Which of 10 crystals of three elements has a maximum zone-centre phonon frequency without LO shift of 472.84 cm⁻¹, within 20.00 cm⁻¹? We calculate the maximum zone-centre phonon frequency without LO shift with MACE-MPA-0 in MACE 0.3.16, one candidate at a time. The table below gives the bulk modulus for each candidate, taken from earlier calculations.

```
candidate  structure  bulk modulus (GPa)
GaInS3           R3c                59.2
CdPb6Se7        R-3m                45.3
In4CoAu         R-3m                70.4
Ga4BiSb3        Pmm2                47.9
Lu2Si3O9    P6_3/mcm               136.8
Co2NiPd         R-3m               185.4
Ti2Co5Ir        Amm2               187.2
GePbO4          Cmmm               164.4
Al4Ni3Pt          R3               165.0
LaY3P4        I4/mmm                83.7
```

When choosing among crystals of three elements, it helps that a higher bulk modulus has mostly gone with a higher maximum zone-centre phonon frequency without LO shift in earlier results for such crystals. We let this guide the search.

First up is CdPb6Se7. Its maximum zone-centre phonon frequency without LO shift is 174.67 cm⁻¹.

Too low. The next candidate should have a higher bulk modulus, so we pick Lu2Si3O9, with 136.8 GPa, and get 1057.74 cm⁻¹.

A straight line through the last two results puts the target at a bulk modulus of about 76.2 GPa. Of the candidates left, In4CoAu comes nearest (70.4 GPa), and it gives 193.99 cm⁻¹.

From a straight line through the previous two results, the target should sit at a bulk modulus near 91.8 GPa. The best match left is LaY3P4, whose bulk modulus is 83.7 GPa, and it gives 269.40 cm⁻¹.

After four runs, we have to stop here. The results and the search rule point to a bulk modulus somewhere from 83.7 GPa to 136.8 GPa, and no candidate we have not yet tried lies in that window. The nearest we came was LaY3P4's value of 269.40 cm⁻¹.